Which of 11 crystals that contain gallium has an effective hole mass of 1.621 mₑ, within 0.060 mₑ? To find out, the effective hole mass is calculated with PBEsol in Quantum ESPRESSO 7.5 for one candidate at a time.

The following table gives the minimum direct gap for each candidate. All values come from earlier calculations.

```
candidate          minimum direct gap (eV)
Ga4GeO8 (C2/m)                       2.300
YScGa2O6 (P2_1/c)                    2.297
Al2GaInS6 (P-3m1)                    0.989
Y2Sc2GaInN6 (C2)                     1.453
YGaN2 (I-42d)                        2.479
AlGa2B3N6 (Cm)                       3.677
CaLiGaP2 (I-4m2)                     0.711
Ga2InN3 (R3)                         0.811
LiGaSiO4 (C2/m)                      3.559
GaIn5As2P4 (P1)                      0.362
Al2Ga3P5 (Imm2)                      1.584
```

For crystals that contain gallium, earlier results indicate that the effective hole mass is mostly larger where the minimum direct gap is larger. The choice of candidates follows this trend.

We begin with CaLiGaP2, whose effective hole mass comes out at 0.382 mₑ.

To raise the value, the next candidate is YScGa2O6, with a larger minimum direct gap, namely 2.297 eV. Its result is 1.141 mₑ.

From a straight line through the two latest results, the target should be near a minimum direct gap of 3.300 eV. The nearest candidate left is LiGaSiO4, at 3.559 eV, with a result of 1.652 mₑ.

With this value inside the tolerance, the search is complete after three runs, and this crystal is the one sought.